## Finding the strain along [010] under uniaxial stress that gives CdSnO3 (C2/m) the wanted minimum direct gap

The aim here is to find the strain along [010] under uniaxial stress at which CdSnO3 (C2/m) has a minimum direct gap of 0.752 eV, within 0.005 eV. The calculations use PBE in CP2K. The crystal structures were relaxed with r2SCAN before these calculations. Runs exist for -2.4, -1.2, 0, +1.2 and +2.4 % and for no other settings.

We start at 0 %, which gives 0.766 eV. Too high so far. To see which way the value moves, we add a run at -1.2 %, which gives 0.743 eV. Neither -1.2 % nor 0 % gives a result within the tolerance, although the target of 0.752 eV lies between them and no setting sits in between. The best available is -1.2 %, which gives 0.743 eV. Drawing a straight line between the two results, the target would be reached at roughly -0.7 %.